Identifying one of the crystals of two elements with a specified mean nearest-neighbour distance

Of 14 crystals of two elements, the one whose mean nearest-neighbour distance equals 2.437 Å to within 0.040 Å is to be identified. Calculations are done singly, with PBE using Quantum ESPRESSO.

The following table gives the known mean atomic mass of each candidate.

| candidate | structure | mean atomic mass (u) |
|---|---|---|
| NiN | zinc blende | 36 |
| MnPt3 | Cu3Au type | 160 |
| Mg2Sn | antifluorite | 56 |
| Co2Pd | I4/mmm | 75 |
| Hf2Ag | Cmmm | 155 |
| InAu | P3m1 | 156 |
| FeSi2 | fluorite | 37 |
| VP | NiAs type | 41 |
| Nb3Te4 | P6_3/m | 113 |
| CoRh | WC type | 81 |
| TiH2 | I4/mmm | 17 |
| Si7Pb | I-42m | 50 |
| Ti3Sn | Cmcm | 66 |
| Cu3Se2 | P4mm | 70 |

Previous results for crystals of two elements point to a common tendency, namely that a higher mean atomic mass mostly accompanies a larger mean nearest-neighbour distance. This informs the choice.

First, CoRh was calculated, giving 2.601 Å. The result exceeds the target. The next candidate is therefore Mg2Sn, whose mean atomic mass is lower at 56 u. Its result was 2.948 Å. The rule of thumb did not hold for Mg2Sn, whose result lies further from the target. The mean atomic mass alone is not decisive, so the search proceeds. As the value is too high, the search moved to a lower mean atomic mass, choosing TiH2 (17 u). The calculation gave 1.915 Å. A linear estimate from the last two results placed the target at a mean atomic mass of about 37 u. The nearest candidate left was FeSi2 (37 u), which gave 2.333 Å. Drawing a straight line through the previous two results pointed to a mean atomic mass of about 42 u. Among those left, VP (41 u) was closest. Its result was 2.395 Å. The value lies below the target. The next calculation was for Si7Pb, which has a higher mean atomic mass (50 u), and the result was 2.404 Å. This identifies the crystal in question, and no further candidates were examined.